Which of 8 films that contain nitrogen has an ionisation energy of 3.48 eV, within 0.09 eV? I worked through them one at a time with PBE calculations in CP2K 2026.2. The crystal structures come from a prior r2SCAN relaxation. I collected the band gap of the candidates from earlier calculations in this table:

\begin{tabular}{lrrr}
\hline
candidate & crystal structure & film & band gap (eV) \\
\hline
Sc2GaN3(100) & Cmc2\_1 & 16.1 Å & 1.2 \\
Sc2AlN3(001) & C2/m & 17.7 Å & 0.6 \\
ScAlIn2N4(010) & Cm & 5.1 Å & 0.9 \\
BaCSNCl(010) & P2\_1/m & 9.3 Å & 4.0 \\
KCSN(010) & Pbcm & 16.4 Å & 4.2 \\
ScInN2(010) & Pmmn & 4.6 Å & 1.2 \\
YScInN3(010) & Imm2 & 9.5 Å & 1.2 \\
LuScAlN3(010) & Imm2 & 6.8 Å & 0.7 \\
\hline
\end{tabular}

Earlier results for films that contain nitrogen suggest that the ionisation energy is mostly higher when the band gap is larger. That guided my choice.

1. First I calculated KCSN(010) and got 5.93 eV.
2. With the value too high, the next candidate is ScAlIn2N4(010), with a smaller band gap (0.9 eV). It yields 4.80 eV.
3. This is too high, so a crystal with a smaller band gap is next: Sc2AlN3(001), with 0.6 eV. It gives 3.51 eV.

That matches 3.48 eV, so this is the crystal I was after, found in three runs.